Take HfSn2S6 (single layer). We change its biaxial strain in its plane until the film height is 2.918 Å, within 0.007 Å. The calculations are PET-OMat-S, done in UPET. There are runs at 0, +1.2, +2.4 and +4.8 %. Those are the only settings we can use.

Start with 0 %. The value comes out at 2.962 Å. With the extreme setting yielding an excessive value in the first run, the remaining candidates all lie on a single side. The subsequent calculation at +2.4 % returns 2.886 Å. Use the last two points for a linear estimate. That gives about +1.4 %. The available setting nearest to it is +1.2 %, with 2.918 Å. That is close enough to the target. The search took three runs.